### Tuning the volume per atom of In2TeSe (R3m) by biaxial strain in the (0001) plane

To find the biaxial strain in the (0001) plane at which In2TeSe (R3m) had a volume per atom of 29.920 Å³, within 0.090 Å³, a series of PBE+D3(BJ) calculations was run in GPAW. Runs could be performed only at -4.5, -3, -1.5 and 0 %.

A first run was made at -3 % and gave 30.528 Å³.

At this stage the result was too high. It is known that stretching a crystal usually gives it more volume, so the search moved to -4.5 %. There the value was 29.887 Å³.

This met the target within the tolerance, which concluded the search.

Interpolating between the runs, exactly 29.920 Å³ would have been reached at about -4.42 %.